## Films that contain zinc screened by ionisation energy

Task: among 13 films that contain zinc, find one with an ionisation energy of 5.929 eV, within 0.040 eV. The ionisation energy is calculated one candidate at a time with LDA in CP2K. Structures come from an earlier relaxation with r2SCAN. Below, the band gap of each candidate, taken from earlier calculations.

```
candidate          crystal structure   film  band gap (eV)
ZnGeN2(11-20)                    R3m  8.0 Å           0.43
ZnTe(10-10)                   P6_3mc  7.4 Å           1.46
MnZnS2(11-20)                   P3m1  7.7 Å           0.74
ZnCdHgTe3(010)                  Imm2  6.7 Å           1.25
MgZn2Se3(11-20)                 P3m1  6.1 Å           2.06
Zn2Cd2HgS5(11-20)                R3m  8.0 Å           1.57
MgZn2Te3(11-20)                 P3m1  6.5 Å           1.81
ZnAsS(010)                      Pnma  7.4 Å           0.33
Zn5SeS4(100)                    Imm2  5.7 Å           2.28
Zn5TeS4(100)                   I-4m2  7.8 Å           1.38
Zn2CdSe3(11-20)                 P3m1  8.2 Å           1.57
ZnHg4Te5(11-20)                  R3m  6.8 Å           1.01
ZnO(110)                 zinc blende  9.7 Å           1.12
```

In earlier results on films that contain zinc, band gaps and ionisation energies mostly rise together: a larger band gap, a higher ionisation energy. That guides the choice.

1. MnZnS2(11-20) comes first, with an ionisation energy of 5.008 eV.
2. The last result is below the target, so the search moves to a larger band gap. MgZn2Te3(11-20), with 1.81 eV, gives 5.542 eV.
3. Too low. A crystal with a larger band gap comes next: Zn5SeS4(100), at 2.28 eV. It gives 6.002 eV.
4. The last two points suggest, on a straight line, a band gap of about 2.21 eV. With 2.06 eV, MgZn2Se3(11-20) is the closest remaining choice, giving 5.840 eV.

The search ends without a match. Judging by the results so far and the rule behind the search, the wanted crystal should have a band gap between 2.06 eV and 2.28 eV. None of the untried candidates falls in that range. The closest result was that of Zn5SeS4(100), at 6.002 eV.